## How the share of In replaced by Ga is chosen to give InP (zinc blende) a wanted entropy at 298 K

Here it is shown how the share of In replaced by Ga can be found at which the entropy at 298 K of InP (zinc blende) equals 29.42 J/(K·mol of atoms) to within 0.30 J/(K·mol of atoms). Each run is a calculation with PBEsol in VASP 6.6.1. The choice of settings is limited, since a run can be set up only at 0, 25, 50, 75 and 100 %.

To begin with, a calculation is made at 0 %. It gives 32.27 J/(K·mol of atoms). The search was started at an extreme setting, and the result came out too high. Only one direction is left open. With 25 %, the next run yields 30.84 J/(K·mol of atoms). The next setting is found with a straight line through the last two runs, which meets the target at about 50 %. At 50 %, the nearest setting available, a value of 29.39 J/(K·mol of atoms) is obtained. The result is close enough to the target, 29.42 J/(K·mol of atoms), and no further runs are needed. In total, three runs were made.